GaInSbAs (C2/m): pressure required for a target mean nearest-neighbour distance

Runs with PET-OMAD-S in UPET 0.3.1 are used to locate the pressure at which the mean nearest-neighbour distance of GaInSbAs (C2/m) equals 2.796 Å, within 0.004 Å. Only the following settings are open for runs: 0, 2, 4 and 6 GPa.

Run 1, at 4 GPa, gives 2.770 Å.
Current value: too low. Since pressure usually brings the atoms closer together, the next setting is 2 GPa. Result: 2.795 Å.
The target was 2.796 Å, and this result is within tolerance. Done.